The task is to determine the biaxial strain in the (001) plane at which the volume per atom of Cs2SeBr6 (Fm-3m) reaches 34.162 Å³, within 0.040 Å³. This is addressed by calculations with PBEsol in the unnamed code. Calculations are available only at the following settings: -1, -0.5, 0, +0.5 and +1 %.

The first run, at 0 %, gives 33.803 Å³.

The value so far is too low. Since stretching a crystal usually gives it more volume, the next run uses +0.5 %, which gives 33.991 Å³.

The linear estimate based on the last two runs is approximately +0.95 %. The closest setting that can be used is +1 %, and it yields 34.161 Å³.

This meets the tolerance, and the search is complete after three runs.